### Searching over share of Se replaced by Te for a target lattice parameter a in PdPtSe2S2 (single layer)

For PdPtSe2S2 (single layer), we look for the share of Se replaced by Te that gives a lattice parameter a of 5.7321 Å (within 0.0030 Å). Calculations with MACE-MPA-0 in MACE will tell us. The answer must come from the settings we can actually run. Those are 0, 25, 50, 75 and 100 %, and only those.

Run one, at 100 %, gives 5.7413 Å. We started at the extreme setting. The value was too high. So we can only move in one direction, and 50 % comes next. It gives 5.7309 Å. That is within the tolerance, so the search ends.